Using VASP with PBE+D3(BJ), a series of runs is made to locate the biaxial strain in the (0001) plane at which the mean nearest-neighbour distance of In4Te2SeS (P3m1) matches 2.7310 Å to within 0.0010 Å. It should be borne in mind that the workflow permits runs at -1.5, -0.75, 0, +0.75 and +1.5 % alone.

Starting at −0.75 % yields 2.7201 Å. It is known that stretching a crystal usually moves its atoms apart. With the present value too low, the search therefore moves to 0 %, which returns 2.7258 Å.

On a linear estimate from the two most recent runs, the target lies near +0.68 %. A run at +0.75 %, the nearest available setting, gives 2.7317 Å. This run, at +0.75 %, gives 2.7317 Å, which is close enough to 2.7310 Å. The search took three runs.

All runs discussed in this section are collected in the table below, in chronological order.

| strain (%) | mean nearest-neighbour distance (Å) |
|---|---|
| −0.75 | 2.7201 |
| 0 | 2.7258 |
| 0.75 | 2.7317 |